**Finding the isotropic strain at which AgInTe2 (chalcopyrite) reaches a target volume per atom**

Exercise: at which isotropic strain does the volume per atom of AgInTe2 (chalcopyrite) reach 30.07 Å³, within 0.10 Å³? Calculations with PBEsol in the unnamed plane-wave code answer this. Runs are possible only at -3, -2.25, -1.5, -0.75 and 0 %.

Run 1, at 0 %, gives 33.01 Å³. The value is too high. We know that a stretched lattice has more volume per atom, so −0.75 % is the setting to try, and it yields 32.27 Å³.

The last two runs, joined by a straight line, meet the target at about −2.98 %. At −3 %, the nearest setting, the result is 30.13 Å³. This lies within the tolerance, so the search ends after three runs.